This memo sets out a search among 11 films that contain cobalt for a density of states near the Fermi level of 1.235 states/eV per atom within 0.030 states/eV per atom, calculating one candidate at a time with PBE in Quantum ESPRESSO. The mean nearest-neighbour distance of each candidate is known from earlier calculations and is listed below.

| candidate | crystal structure | film | mean nearest-neighbour distance (Å) |
|---|---|---|---|
| CoNiSiGe(110) | Pmm2 | 6.8 Å | 2.3363 |
| TaCo3(0001) | R-3m | 4.2 Å | 2.4398 |
| CoGe(110) | CsCl type | 4.1 Å | 2.4950 |
| MnCoSb(110) | half-Heusler | 6.2 Å | 2.4619 |
| CoNiPt(010) | Imm2 | 9.1 Å | 2.5222 |
| AlCo2Ru2(001) | – | 7 Å, Co at the surface | 2.5343 |
| CoNi2Si6(001) | Immm | 22.9 Å | 2.3182 |
| FeCoB2(100) | Pmn2_1 | 4.5 Å | 1.9386 |
| CoMoSi(001) | Pnma | 10.4 Å | 2.3551 |
| CoNiAs2(11-20) | P-3m1 | 5.4 Å | 2.3071 |
| SrCo2SeC(100) | I4mm | 5.4 Å | 2.1363 |

For films that contain cobalt, previous results indicate that the density of states near the Fermi level is mostly higher where the mean nearest-neighbour distance is larger. The choice of the next candidate follows this trend.

The first calculation, for CoNi2Si6(001), yields 0.181 states/eV per atom.

Next comes AlCo2Ru2(001), chosen for its larger mean nearest-neighbour distance of 2.5343 Å because the last result was too low, and it yields 1.497 states/eV per atom.

From the last two results, a linear estimate puts the target at a mean nearest-neighbour distance of roughly 2.4913 Å. Among those left, CoGe(110) is nearest with 2.4950 Å. It yielded 0.998 states/eV per atom.

This is below the target, so a crystal with a larger mean nearest-neighbour distance was chosen next: CoNiPt(010), whose mean nearest-neighbour distance is 2.5222 Å. It gives 1.297 states/eV per atom.

Outcome: no match found. The guiding rule, taken together with the results so far, places the mean nearest-neighbour distance of the required crystal between 2.4950 Å and 2.5222 Å. No untried candidate lies in that interval. Closest result recorded: CoNiPt(010), with 1.297 states/eV per atom.